The task is to find a crystal with a density of 6.58 g/cm³, within 0.10 g/cm³. There are 11 crystals of space group P1 to choose from. We calculate them one by one with PBEsol in the unnamed plane-wave code.

The table gives the known mean atomic mass of each candidate.

```
candidate	mean atomic mass (u)
BeCu2GeTeSe3	71.7
ZnCdHgTe3	126.9
PdPtTeSeS2	95.4
Ga2CuAgTe2SeS	84.6
GeSn3Se2S6	64.9
Ti5V3O16	27.0
TaV3O10	35.3
TaNb3O10	44.3
ZrHf3S8	73.6
Ta3NbO10	56.8
Ba3SrMo4O16	47.5
```

The mean atomic mass helps us here. In earlier results for crystals of space group P1, crystals with a higher mean atomic mass mostly also had a higher density. We start with Ti5V3O16. The result is 4.32 g/cm³. The value is below the target. Next comes Ga2CuAgTe2SeS, whose mean atomic mass is higher at 84.6 u. The result is 5.73 g/cm³. The straight line through the last two results reaches the target at a mean atomic mass of about 119.3 u, and ZnCdHgTe3 (126.9 u) is closest among those left. It gives 6.59 g/cm³. So this is the crystal we were looking for.